## A wanted mean nearest-neighbour distance among crystals of 5 elements

The aim is to find, among 14 crystals of 5 elements, one with a mean nearest-neighbour distance of 2.221 Å, to within 0.040 Å. Candidates are calculated one after another with SevenNet-0, using SevenNet. Each candidate's mean atomic mass is known beforehand:

\begin{tabular}{lr}
\hline
candidate & mean atomic mass (u) \\
\hline
HfTiSiSnO8 (I-4m2) & 42 \\
RbLaZrHfO6 (Amm2) & 59 \\
NaLiMgC2O6 (R3) & 16 \\
CsRbSnBrCl5 (Imm2) & 66 \\
Mg2Cd2SiSnO8 (Imm2) & 39 \\
BaSrHfTiO6 (Cm) & 55 \\
Sc2AlGaInN5 (Cm) & 37 \\
K2LaScNb4O12 (I4/mmm) & 41 \\
CuAgHgSnSe4 (Aem2) & 101 \\
Au2HgSiTe3S (Cm) & 130 \\
Cd3Pb3Te3SeS2 (Cm) & 124 \\
Li2TaNbP2Cl2 (P-6m2) & 53 \\
SrHf2Si6PbO18 (P312) & 40 \\
Mg2SiGeSn2O10 (Cm) & 34 \\
\hline
\end{tabular}

For crystals of 5 elements, earlier results suggest that mean atomic mass and mean nearest-neighbour distance rise together: a higher mean atomic mass usually means a larger mean nearest-neighbour distance. This is how the candidates are chosen.

1. Candidate 1 is Mg2SiGeSn2O10. The calculation gives 1.915 Å.
2. Since the value lies below the target, we take RbLaZrHfO6, whose mean atomic mass is higher at 59 u. Its result is 2.206 Å.

That matches the target 2.221 Å within the tolerance, and the search ends after two runs.